The task is to find, among 9 films with (010) faces, a crystal with a minimum direct gap of 0.672 eV, within 0.080 eV. Each candidate is calculated in turn with PBEsol in VASP. For each candidate, the mean nearest-neighbour distance is known from earlier calculations and appears below.

| candidate | crystal structure | film | mean nearest-neighbour distance (Å) |
|---|---|---|---|
| Sb4Te5Se(010) | C2/m | 8.5 Å | 2.762 |
| MgSiP2(010) | Pna2_1 | 4.0 Å | 2.232 |
| CuAgS(010) | Pnma | 4.0 Å | 2.219 |
| TaVO5(010) | P2_1/m | 5.6 Å | 1.776 |
| TiO2(010) | Pbcn | 8.2 Å | 1.838 |
| ScAlGaN3(010) | Imm2 | 4.3 Å | 2.067 |
| CaSc2ZrO6(010) | P2_1/c | 5.1 Å | 1.982 |
| ScAlN2(010) | C2/m | 4.5 Å | 1.985 |
| Cd3Se2S(010) | Imm2 | 12.7 Å | 2.544 |

For films with (010) faces, earlier results suggest a simple guide: a larger mean nearest-neighbour distance usually comes with a smaller minimum direct gap.

The first candidate is CuAgS(010), with a minimum direct gap of 2.453 eV. Since the result is above the target, we pick a crystal with a larger mean nearest-neighbour distance, namely Sb4Te5Se(010) (2.762 Å). It gives 0.656 eV. This crystal is the one we were looking for, and the search stops here.